We search 13 crystals of four elements for a Debye temperature of 301.47 K, with a tolerance of 20.00 K. Candidates are calculated one by one using PBE in the unnamed plane-wave code. Known values of the mean nearest-neighbour distance from earlier calculations are given for all candidates in the table below.

| candidate | structure | mean nearest-neighbour distance (Å) |
|---|---|---|
| ScAlIn4N6 | Cm | 2.0748 |
| Y2NiPtSb2 | P-4m2 | 2.7938 |
| YSc4AlN6 | C2/m | 2.2157 |
| LaAl2GaO6 | R3 | 1.9743 |
| GeSnPbC | Pmm2 | 2.3883 |
| CdAg2GeSe4 | I-42m | 2.5199 |
| ScAlIn2O6 | P-6m2 | 2.0214 |
| MgPb2Te2Se | P-3m1 | 3.0612 |
| BaMnBiSb | I4/mmm | 3.0934 |
| Rb3KNi2O4 | Amm2 | 2.1654 |
| Zn3CdSeS3 | Cm | 2.3929 |
| Al4SbAsP2 | Pm | 2.4366 |
| CaLaTi2O6 | Fm-3m | 2.1223 |

For crystals of four elements, earlier results link a larger mean nearest-neighbour distance to a lower Debye temperature in most cases. The choice of candidates follows this rule.

First we calculate BaMnBiSb: the Debye temperature is 192.06 K. The value is too low. Y2NiPtSb2, with a smaller mean nearest-neighbour distance of 2.7938 Å, comes next and gives 290.29 K. This is the crystal the search was looking for.